Which of 13 films with (11-20) faces has a surface energy of 0.29 J/m², within 0.06 J/m²? I calculate the surface energy with SevenNet-0+D3(BJ) in SevenNet 0.13.0, one candidate at a time. From earlier calculations, I already have the mean nearest-neighbour distance for every candidate:

| candidate | crystal structure | film | mean nearest-neighbour distance (Å) |
|---|---|---|---|
| MgCdS2(11-20) | R3m | 8.1 Å | 2.4256 |
| Ga2AsP(11-20) | R3m | 5.8 Å | 2.3621 |
| HgCdSe2(11-20) | P3m1 | 8.8 Å | 2.6198 |
| ZnCdTeSe(11-20) | R3m | 6.6 Å | 2.5232 |
| MgZnO2(11-20) | P3m1 | 8.2 Å | 1.9372 |
| GaAlP2(11-20) | P3m1 | 3.8 Å | 2.3203 |
| MgSnO3(11-20) | R-3 | 10.6 Å | 2.0233 |
| LiTaO3(11-20) | R3c | 5.1 Å | 1.8806 |
| ScCuS2(11-20) | P3m1 | 5.6 Å | 2.2988 |
| ScAl3N4(11-20) | P3m1 | 6.4 Å | 1.8578 |
| Zn5Te2Se2S(11-20) | R3m | 6.1 Å | 2.4339 |
| La2SeO2(11-20) | P-3m1 | 8.1 Å | 2.4539 |
| BaNiF6(11-20) | R-3m | 7.3 Å | 1.9170 |

I chose candidates with this in mind: among films with (11-20) faces, earlier results show that the surface energy is mostly lower where the mean nearest-neighbour distance is larger. The first candidate is Ga2AsP(11-20), with a surface energy of 0.90 J/m². That is too high, so I take a crystal with a larger mean nearest-neighbour distance next: HgCdSe2(11-20), with 2.6198 Å. It gives 0.33 J/m². So this crystal is the one I was looking for, found after two runs.